# Screening of films with (110) faces for ionisation energy

This memo describes a search among 14 films with (110) faces for one with an ionisation energy of 3.6 eV, within 0.2 eV. Candidates are calculated one by one with HSE06@PBE in GPAW 26.7.0. All crystal structures had been relaxed with PBE before the present calculations were made.

The following table summarises the band gap of the candidates, taken from earlier calculations.

| candidate | crystal structure | film | band gap (eV) |
|---|---|---|---|
| InAgS2(110) | I-42d | 6.3 Å | 2.46 |
| Na2S(110) | antifluorite | 9.3 Å | 3.19 |
| LiGaO2(110) | P4/mmm | 8.5 Å | 2.21 |
| AgIO4(110) | I-42m | 11.1 Å | 2.17 |
| SnSeS(110) | Imma | 13.5 Å | 1.21 |
| HfSnO4(110) | C2/m | 11.3 Å | 4.09 |
| NaCl(110) | rock salt | 12.1 Å | 5.59 |
| SiGeO4(110) | I4_1md | 4.4 Å | 4.82 |
| Si(110) | diamond | 11.6 Å, H-capped | 1.62 |
| HfC(110) | zinc blende | 7.1 Å | 1.03 |
| ZnBeSe2(110) | I-42d | 3.9 Å | 4.03 |
| Pb2SeS(110) | P4mm | 9.2 Å | 1.41 |
| CaO(110) | rock salt | 5.1 Å | 2.84 |
| MgSe(110) | rock salt | 9.7 Å | 1.65 |

For films with (110) faces, earlier results indicate that the ionisation energy is mostly higher where the band gap is larger. This trend is used to select the next candidate. For SiGeO4(110), the first candidate, the calculated ionisation energy is 10.0 eV. To lower the result, the next crystal has a smaller band gap: HfC(110), at 1.03 eV. Its calculation gives 3.7 eV. This crystal meets the target of 3.6 eV within the tolerance and is the one sought.